# Determining the biaxial strain in the (0001) plane that yields a target mean nearest-neighbour distance in Sc2AlGaO6 (R3)

At which biaxial strain in the (0001) plane does the mean nearest-neighbour distance of Sc2AlGaO6 (R3) come to 1.950 Å, within a tolerance of 0.002 Å? Calculations with PBEsol, carried out in Quantum ESPRESSO, are used to answer this. Runs were possible at -1.2, 0, +1.2 and +2.4 % only, and the discussion below is confined to these settings.

A first run is made at 0 %, yielding 1.937 Å. At +1.2 %, the calculation gives 1.950 Å. This setting was selected because the preceding value was too low and because stretching a crystal usually moves its atoms apart. The result agrees with the target of 1.950 Å to within the tolerance, so no further runs are required.